Calculations with WC in FLEUR are used to find, among 10 crystals of space group P3m1, one with a minimum direct gap of 1.820 eV within 0.100 eV. Each calculation treats a single candidate. Before these calculations, the structures were relaxed with PBEsol. The following table lists the candidates together with the mean atomic mass of each, already known.

```
candidate  mean atomic mass (u)
GaAlSb2                    85.1
MgCd2S3                    57.6
SiGe2                      57.8
ScCuS2                     43.2
ScAl3N4                    22.7
GaAlP2                     39.7
GaAlAs2                    61.6
Al5InN6                    27.8
TiSi2C3                    23.3
GaAlN2                     31.2
```

Within crystals of space group P3m1, those with a higher mean atomic mass have in earlier results mostly shown a smaller minimum direct gap. The next candidate is chosen with this in mind.

1. ScAl3N4 is calculated first and gives 2.996 eV.
2. The value lies above the target. Choosing a higher mean atomic mass, the next candidate is ScCuS2 at 43.2 u, giving 1.480 eV.
3. The last two results, connected by a straight line, point to a mean atomic mass of about 38.6 u. The next candidate is therefore GaAlP2, whose mean atomic mass of 39.7 u is closest. Its result is 1.549 eV.
4. Too low a result calls for a lower mean atomic mass. The candidate GaAlN2, at 31.2 u, gives 2.820 eV.

The four runs made did not yield the wanted crystal. Its mean atomic mass is expected to lie between 31.2 u and 39.7 u, an estimate based on the results so far and on the rule that directed the search. Every untried candidate lies outside this interval. The closest value obtained was 1.549 eV, for GaAlP2.